# Candidates among crystals of space group Imm2 for a required maximum zone-centre phonon frequency without LO shift

To find which of 12 crystals of space group Imm2 has a maximum zone-centre phonon frequency without LO shift of 492.2 cm⁻¹ within 20.0 cm⁻¹, calculations with PET-OMat-S in UPET 0.3.1 were carried out candidate by candidate.

The candidates are listed below together with their bulk modulus, as determined in earlier calculations.

```
candidate   bulk modulus (GPa)
Ta2SeC                     206
MgCdHg3S5                   51
Ta2Nb2WC5                  315
Ta2V2Si7Ge                 166
Au2GeTe3                    47
Hf2SiPbO8                  187
YHfCo11                    151
AlGa2N3                    175
GaInBAs3                    70
TiTa2NbO8                  220
Ge5SnPb4                    38
Si5Sn                       75
```

Earlier results for crystals of space group Imm2 show that those with a higher bulk modulus mostly have a higher maximum zone-centre phonon frequency without LO shift. This relation was used to guide the choice of candidates.

1. A value of 686.6 cm⁻¹ was obtained for the first candidate, AlGa2N3.
2. The target having been exceeded, Si5Sn was chosen for its lower bulk modulus of 75 GPa. Its calculation gave 489.8 cm⁻¹.

This crystal was therefore identified as the one sought, after two runs.